# Biaxial strain in the (0001) plane needed for a chosen density in SrMg2Sb2 (P-3m1)

For SrMg2Sb2 (P-3m1), we look for the biaxial strain in the (0001) plane that brings the density to 4.186 g/cm³, to within 0.010 g/cm³, using PBEsol calculations in VASP. Runs can be done only at -2, -1, 0, +1 and +2 %, and at no other settings.

The search opens with a run at 0 %. The result is 4.246 g/cm³.

The value so far is too high. Since stretching a crystal usually lowers its density, the next run uses +1 %, which gives 4.190 g/cm³. That falls within tolerance, which finishes the search in two runs.